The question is at which strain along [100] under uniaxial stress the transverse strain of Al4CoIr (Cmmm) reaches -0.181 %, within 0.040 %, and PBEsol calculations in Quantum ESPRESSO are used to find it. The calculations can only be done at -1.5, -0.75, +0.75 and +1.5 %, not at values in between.

Starting at -1.5 %, the calculation yields 0.359 %. Because a crystal that is stretched in one direction usually shrinks across it, a result that is too high points toward -0.75 %. Running that setting gives 0.186 %. From a straight line through the last two runs, the target should be met at around +0.84 %. The closest setting is +0.75 %, and it gives -0.192 %. This is close enough to the target of -0.181 %, and the search ends after three runs.